For Fe8W3Mo (P3m1), the biaxial strain in the (10-10) plane is sought at which the strain normal to the plane comes to 1.768 % (within 0.200 %). Calculations with EAM in LAMMPS 22 Jul 2025 were used for this. Runs can only be performed at the following settings: -2, -1, +1 and +2 %.

Starting at -1 %, the result is 0.892 %.

The value so far is too low. Since a crystal that is stretched in a plane usually gets thinner across it, the next run uses -2 %, which gives 1.782 %.

That lies within the tolerance, and no further runs were needed.

Interpolating between the runs, a value of exactly 1.768 % is estimated at about -1.98 %.